**Adjustment of pressure toward a set band gap for RbLiMgF4 (P4/mmm)**

The band gap of RbLiMgF4 (P4/mmm) was to be brought to 7.87 eV, within 0.03 eV, by choosing the pressure. Each run used HSE06@PBE in GPAW 26.7.0. The calculations used structures relaxed beforehand with PBEsol. Runs were possible only at 0, 2, 4 and 8 GPa.

The search started at 0 GPa, which gave 7.77 eV.

The search opened at an extreme setting. The value there was under the target, so the next run moved inward to 2 GPa, which yielded 7.94 eV. The target, 7.87 eV, was bracketed by 0 GPa and 2 GPa but not reached within the tolerance by either. Of the two, 2 GPa was closer and gave 7.94 eV. On a straight line between the results, the target fell at about 1.2 GPa.